The objective was an effective hole mass of 1.26 mₑ (tolerance 0.01 mₑ) for Sc2AlGaO6 (P-6m2), adjusted through the biaxial strain in the (0001) plane. Runs were done in SIESTA 5.4.2 with PBEsol. Only the settings -3.6, -2.4, -1.2 and 0 % were available for runs.

The first run, at 0 %, gave 1.10 mₑ.

The search started from an end setting, where the value was found to be too low. This left settings on one side only. -2.4 % followed and yielded 1.20 mₑ.

The last two runs, joined by a straight line, indicated about -3.8 %. At -3.6 %, the closest available, the result was 1.26 mₑ.

The result met the target of 1.26 mₑ within the tolerance, so no further runs were made.

All runs from the steps above were collected in the table below, earliest first.

| strain (%) | hole mass (mₑ) |
|---|---|
| 0 | 1.10 |
| -2.4 | 1.20 |
| -3.6 | 1.26 |